### Finding the biaxial strain in the (110) plane that gives Li2S (antifluorite) a desired minimum direct gap

We want to find the biaxial strain in the (110) plane at which Li2S (antifluorite) has a minimum direct gap of 5.2 eV, to within 0.1 eV, using HSE06@PBE calculations in GPAW 26.7.0. All structures were first relaxed with PBEsol and then used as they were. Calculations are available only at the following settings: -1.5, 0, +1.5 and +3 %.

Starting at −1.5 %, the result is 5.5 eV.

Starting at the limit of the range, the first run gave too high a value. The remaining settings all lie on one side of it. Of these, +1.5 % comes next. Its run gives 5.2 eV.

That is close enough to the target of 5.2 eV, and the search stops.